**Tuning the strain normal to the plane of HfN (rock salt) by varying the biaxial strain in the (001) plane**

The question is at which biaxial strain in the (001) plane the strain normal to the plane of HfN (rock salt) reaches -0.894 %, within 0.090 %. I answered it with optB88-vdW calculations in CP2K. Only -2.4, -1.2, +1.2 and +2.4 % are available as settings for the runs.

I started at -2.4 %, which gives 0.910 %. So far the value is too high. The next setting follows from the fact that a crystal that is stretched in a plane usually gets thinner across it, which points to +1.2 %. Its result is -0.440 %.

A linear estimate from the last two points puts the target near +2.4 %. The closest setting that can be run is +2.4 %, and it gives -0.865 %. That result is within the tolerance of the target, which ends the search.